Out of 11 crystals of space group P-3m1 that contain phosphorus we seek one whose density is 6.34 g/cm³ to within 0.20 g/cm³, computing the density for one candidate at a time with PBEsol in VASP 6.6.1. For every candidate, the mean atomic mass is known in advance:

| candidate | mean atomic mass (u) |
|---|---|
| BaZrP2O8 | 34.9 |
| MnCr2P3 | 42.0 |
| SrCa2P2 | 45.9 |
| Nb4BP2N | 57.3 |
| CaMg2P2 | 30.1 |
| P3Se2S | 47.2 |
| CrMoP2 | 52.5 |
| V4AsPC2 | 41.7 |
| V3WP4 | 57.6 |
| NbMnP2 | 52.4 |
| BaNa2MgP2O8 | 28.4 |

For crystals of space group P-3m1 that contain phosphorus, earlier results suggest that the mean atomic mass and the density mostly rise together. Candidates with a higher mean atomic mass are therefore expected to have a higher density.

The first candidate is Nb4BP2N, with a density of 7.08 g/cm³.

Because the last result exceeds the target, CrMoP2 is taken next for its lower mean atomic mass of 52.5 u. Its result is 6.67 g/cm³.

A straight line through the last two results puts the target at a mean atomic mass of about 48.6 u. Of the remaining candidates, P3Se2S comes nearest (47.2 u), and it gives 4.50 g/cm³.

A linear estimate from the last two results places the target near a mean atomic mass of 51.7 u. The closest remaining candidate is NbMnP2, with 52.4 u, which yields 6.28 g/cm³.

That is within the tolerance, so this is the crystal the search was meant to find.